Calculations with PBE, carried out in Quantum ESPRESSO, are used to find the biaxial strain in the (001) plane at which SrRuO3 (I4/mcm) has a density of 6.33 g/cm³, to within 0.01 g/cm³. At settings other than -1, 0, +1 and +2 %, no runs could be done.

A first run is made at +2 %. It gives 6.18 g/cm³. The current result is too low, and stretching a crystal usually lowers its density. This fixes the side on which the next setting is chosen. At 0 % the calculation gives 6.33 g/cm³. The result therefore agrees with the target of 6.33 g/cm³ within the tolerance, and no further run is needed.